We looked for the pressure that brings the Fermi velocity of GaCuTeO (P3m1) to 4.642 ×10⁵ m/s, with a tolerance of 0.010 ×10⁵ m/s, using SCAN in GPAW. All crystal structures come from an earlier relaxation with PBEsol. Only the settings 0, 1.5, 3 and 4.5 GPa were possible for the runs.

The run at 4.5 GPa comes out at 4.926 ×10⁵ m/s. The value from the first run, at the extreme setting, was too high. With only one direction left to go, we moved on to 1.5 GPa. This run gave 4.753 ×10⁵ m/s.

Drawing a straight line through the last two results puts the target near -0.4 GPa, so we ran the closest available setting, 0 GPa, and got 4.646 ×10⁵ m/s. This is close enough to 4.642 ×10⁵ m/s, and we are done after three runs.

All of the runs described so far are summarised in the table below, in the order in which they were made.

| pressure (GPa) | mean Fermi velocity (×10⁵ m/s) |
|---|---|
| 4.5 | 4.926 |
| 1.5 | 4.753 |
| 0 | 4.646 |